Aim: find the shear strain between [001] and [110] at which Sr2TiMnO6 (Fm-3m) has a mean nearest-neighbour distance of 2.032 Å (tolerance 0.001 Å). Method: LDA, run in VASP. Calculations are limited to the settings 0, +1.8, +3.6 and +5.4 %.

The first calculation, at +3.6 %, comes out at 2.029 Å.

Since the value is too low and one run cannot show the trend, a run at +1.8 % follows. It gives 2.033 Å. That meets the target of 2.032 Å within tolerance. No further runs needed.